The aim is to identify which of 13 crystals that contain gallium has a formation energy of -0.2772 eV/atom, within 0.0600 eV/atom. The formation energy is calculated for one candidate at a time with PBEsol in VASP 6.6.1. Earlier calculations provide the mean nearest-neighbour distance for every candidate, as shown below.

```
candidate,structure,mean nearest-neighbour distance (Å)
GaP,wurtzite,2.351
ScGa4InN6,Cm,1.971
Sc3Al3GaBN8,Pm,1.845
Ga3SbP2,I-4m2,2.423
Ga3In2Sb3P2,Imm2,2.489
La2AlGaO6,P4/mmm,2.049
AlGaInP3,P3m1,2.400
MnGa2SnO6,P-6m2,2.010
Ga2PN,R3m,2.064
Ga2Sb2As3P,Cm,2.507
YAl2Ga2InP6,Cm,2.396
La3GaBr3,Pm-3m,3.020
GaAuBi2,P4/mmm,3.138
```

In earlier results for crystals that contain gallium, the mean nearest-neighbour distance and the formation energy mostly rise together: a larger mean nearest-neighbour distance goes with a higher formation energy. This trend is used in selecting the next candidate.

Starting with YAl2Ga2InP6, a value of -0.4518 eV/atom was obtained.

Being below the target, the result points to a larger mean nearest-neighbour distance. For Ga3In2Sb3P2 (mean nearest-neighbour distance 2.489 Å), the calculation gave -0.1551 eV/atom.

A straight line through the last two results put the target at a mean nearest-neighbour distance of about 2.451 Å. Of the remaining candidates, Ga3SbP2 came nearest (2.423 Å) and gave -0.2469 eV/atom.

With this result inside the tolerance, the search among the crystals was concluded after three runs.